Our task is to find, among 9 crystals of space group C2/m, a crystal with a volume per atom of 12.4 Å³, within 0.4 Å³. Each candidate is calculated in turn with PBE, using VASP 6.6.1.

As a guide, the following table gives the known mean atomic mass of each candidate.

```
candidate  mean atomic mass (u)
Nd7Fe4B9                   66.5
In4Sn                     115.6
Mn2Ga7Cd3                  77.9
Fe4Ni3Pt                   74.3
TmScNiSi2                  65.7
Sc5AlN6                    28.0
Na5LiF6                    19.7
Tb3In7Co4                 108.3
Co4CuRu                    66.7
```

Among crystals of space group C2/m, a higher mean atomic mass has mostly gone together with a larger volume per atom in earlier results. We use this trend to decide which candidate to try next.

1. The search opens with In4Sn, whose calculated volume per atom is 27.6 Å³.
2. As the last result is too high, we pick Na5LiF6, whose mean atomic mass of 19.7 u is lower, and find 12.2 Å³.

This crystal thus meets the target of 12.4 Å³ within the tolerance, and the search is complete after two runs.